This search looks for the share of Ga replaced by Al at which the band gap of GaCdAsS (R3m) comes to 0.719 eV, within 0.040 eV. Each run uses PBEsol in CP2K 2026.2. The crystal structures were relaxed beforehand with another method, HSE06. Only the values 0, 25, 50, 75 and 100 % can be sampled in the calculations.

A first run at 25 % yields 0.557 eV. The value is too low. A second run, at 50 %, is needed to see which way to go. It gives 0.736 eV. With 0.736 eV at 50 %, the target of 0.719 eV is met. In total, two runs were made. Between the runs, an interpolation puts the exact value of 0.719 eV at about 47.6 %.